Which of 11 crystals of space group Imm2 has a density of 3.48 g/cm³, within 0.40 g/cm³? Candidates are calculated one at a time, using PET-OMat-S in UPET 0.3.1.

Each candidate's mean atomic mass is listed below. No calculation is needed for it.

```
candidate     mean atomic mass (u)
CaZrSi2Sn2                   70.82
La2AlInSiGe                  86.72
CoPdPt                      120.14
Y2Sc2In3N7                   50.73
ZnCd2Se2S                    80.03
Cd3SeS2                      80.05
Si9C                         26.48
MgZnHg3Te5                  132.95
Zr2Pb4Sb2O13                 69.66
AlGa2SbAs2                   73.01
Ta3NbN4                      86.47
```

Earlier results cover crystals of space group Imm2. In these, the density is mostly higher where the mean atomic mass is higher. The search uses this as a guide.

First up: Zr2Pb4Sb2O13, with a calculated density of 7.72 g/cm³. That is too high. The next candidate has a lower mean atomic mass: Si9C, at 26.48 u. It gives 2.44 g/cm³. That is too low. The next candidate has a higher mean atomic mass: Y2Sc2In3N7, at 50.73 u. It gives 6.41 g/cm³. The search is complete, with three runs made in total. It did not find the wanted crystal. Its mean atomic mass should be between 26.48 u and 50.73 u, judging by the results and the search rule. The untried candidates all lie outside that range. Si9C's result of 2.44 g/cm³ was the closest.